## Finding the pressure that gives Al4Sb3As (Cmmm) a chosen volume per atom

For Al4Sb3As (Cmmm), the volume per atom should reach 19.74 Å³, within 0.09 Å³. The pressure needed is found with PET-OMat-S in UPET 0.3.1. The choice is limited to 0, 2, 4 and 6 GPa, since runs are possible only there.

The search starts at 0 GPa, which gives 21.44 Å³. So far the result is too high, and pressure lowers the volume per atom. The search therefore continues with 4 GPa, giving 20.16 Å³.

Through the last two results, a straight line meets the target at about 5.3 GPa, so the next run is at 6 GPa. It gives 19.69 Å³. The search therefore ends, since the result is within the tolerance.

The complete set of runs, in chronological order, is given in the table.

```
pressure (GPa),volume per atom (Å³)
0,21.44
4,20.16
6,19.69
```